# Finding the pressure that gives TiSi2 (Fddd) a wanted mean nearest-neighbour distance

We want to find the pressure at which the mean nearest-neighbour distance of TiSi2 (Fddd) reaches 2.516 Å, within 0.002 Å. To answer this, we run calculations with PET-OMat-S in UPET. The calculations are possible at 0, 2.5, 5 and 7.5 GPa and at no other setting.

We start at 0 GPa and obtain 2.540 Å. The current value is too high, and pressure usually brings the atoms closer together. The next setting is therefore 2.5 GPa. It returns 2.528 Å. A linear estimate from the last two points puts the target at about 5.0 GPa. The closest setting available is 5 GPa, and it yields 2.516 Å. The result falls within the tolerance, so no further run is needed.